Question for this entry: which of the 10 crystals of space group P3m1 that contain carbon reaches a density of 4.180 g/cm³ (within 0.200 g/cm³)? Each candidate gets its own PBE calculation in VASP 6.6.1. I list the known mean atomic mass of every candidate here:

| candidate | mean atomic mass (u) |
|---|---|
| NbSi4Ge2C3 | 39 |
| Ta5Cr3Al2C6 | 74 |
| MoSi3C4 | 29 |
| HfTiMo2CN3 | 59 |
| Zr2CN | 52 |
| V4CN3 | 32 |
| HfV5CN5 | 43 |
| Al2Mo2CN3 | 37 |
| Zr5TaC4 | 69 |
| Ti5TaC4 | 47 |

Earlier results for crystals of space group P3m1 that contain carbon show that those with a higher mean atomic mass mostly have a higher density. I use this to choose the next candidate.

The first candidate is NbSi4Ge2C3, and its density comes out as 4.554 g/cm³. The result is above the target, so I picked Al2Mo2CN3, with a lower mean atomic mass of 37 u. Result: 6.382 g/cm³. Al2Mo2CN3 went the wrong way, contrary to the rule of thumb. Clearly the mean atomic mass is not the only factor. To bring the value down I chose MoSi3C4, whose mean atomic mass of 29 u is lower. Its result is 4.264 g/cm³. That matches 4.180 g/cm³ within tolerance, so I have my crystal.